### Tuning the volume per atom of ZrHfO4 (Pc) by biaxial strain in the (001) plane

Task: find the biaxial strain in the (001) plane at which the volume per atom of ZrHfO4 (Pc) reaches 11.423 Å³, within 0.020 Å³. Calculations with vdW-DF in SIESTA answer this. Runs are possible only at -2.4, -1.6, -0.8 and 0 %.

The first run, at 0 %, gives 11.806 Å³.

Current value: too high. It is known that stretching a crystal usually gives it more volume. Accordingly, −0.8 % comes next and gives 11.678 Å³.

From the last two runs, a linear estimate gives roughly −2.39 %. −2.4 % is the nearest setting on offer, and it yields 11.416 Å³.

Close enough to 11.423 Å³. The search stops after three runs.